For Al8SbAs7 (Pm), we look for the strain along [010] under uniaxial stress that brings the transverse strain to −0.391 %, allowing a deviation of 0.070 %, and we do so by running MACE-MPA-0 calculations in MACE. The only settings at which we can run the calculation are -2.4, -1.2, +1.2 and +2.4 %.

We begin at +2.4 %, where the calculation yields −0.708 %. We know that a crystal that is stretched in one direction usually shrinks across it. With the current value too low, this points us toward −1.2 %, and the run there gives 0.364 %. If we draw a straight line through the last two results, it meets the target at roughly +1.3 %. We therefore run at +1.2 %, the closest setting available, and obtain −0.352 %. Since this is within the tolerance of the target, the search ends at this point.

It is helpful to see the whole sequence at once, so the table below gives each run described above in the order in which it was carried out.

| strain (%) | transverse strain (%) |
|---|---|
| 2.4 | −0.708 |
| −1.2 | 0.364 |
| 1.2 | −0.352 |